**Finding the biaxial strain in the (111) plane that brings PdSe2 (Pa-3) to a chosen density**

This search asks which biaxial strain in the (111) plane gives PdSe2 (Pa-3) a density of 7.08 g/cm³, to within 0.01 g/cm³. Each step is a PBE calculation in GPAW. Each candidate setting must come from this list: -0.8, 0, +0.8 and +1.6 %.

Starting at 0 %, we get 7.13 g/cm³. So far the result is too high, and physics points the way: stretching a crystal usually lowers its density. The search therefore tries +0.8 % and obtains 7.08 g/cm³. The value falls inside the tolerance around the target, which ends the search after two runs.